Among 10 films with (101) faces that contain molybdenum, we look for one with a surface energy of 2.25 J/m², to within 0.02 J/m². Each candidate is calculated in turn, with EAM in LAMMPS 22 Jul 2025.

Earlier calculations give us the mean nearest-neighbour distance of every candidate, listed below.

```
candidate	crystal structure	film	mean nearest-neighbour distance (Å)
NiMo2(101)	I4/mcm	7.4 Å	2.4912
WMo8(101)	I4/mmm	8.9 Å	2.6928
W4Mo3(101)	I4/mmm	9.3 Å	2.7114
Ta2Mo5(101)	I4/mmm	9.4 Å	2.7296
CoMo2(101)	I4/mcm	7.4 Å	2.4971
TiMo5(101)	P4/mmm	9.0 Å	2.7032
TiTa4Mo5(101)	P4/mmm	9.4 Å	2.7443
Ta5W4Mo(101)	P4/mmm	12.6 Å	2.7559
Ta3WMo2(101)	P4/mmm	6.1 Å	2.7350
NiMo(101)	P4/nmm	10.9 Å	2.5358
```

The choice is guided by earlier results for films with (101) faces that contain molybdenum, in which those with a larger mean nearest-neighbour distance mostly have a higher surface energy.

We begin with TiTa4Mo5(101), which gives 2.44 J/m².

The value is too high. Going to a smaller mean nearest-neighbour distance, the next candidate is WMo8(101) at 2.6928 Å, giving 2.57 J/m².

The result for WMo8(101) moved away from the target, against the rule of thumb, so the mean nearest-neighbour distance is not all that counts. We carry on with the search. Since the result is above the target, we pick CoMo2(101), with a smaller mean nearest-neighbour distance of 2.4971 Å. Result: 2.26 J/m².

This crystal meets the target, and we stop after three runs.